I looked for the pressure at which the change in volume per atom of Si5Ge3 (Cm) hits -7.252 % (tolerance 0.300 %), using Tersoff in LAMMPS. Runs are only available at 2, 4, 6 and 8 GPa.

At 6 GPa the result is -5.759 %. That is too high, and one run doesn't tell which way to go, so I tried 4 GPa: -4.028 %. The last two runs, joined by a straight line, put the target near 7.7 GPa. The closest available, 8 GPa, gives -7.342 %. That meets the target of -7.252 % within the tolerance, so no further runs are needed.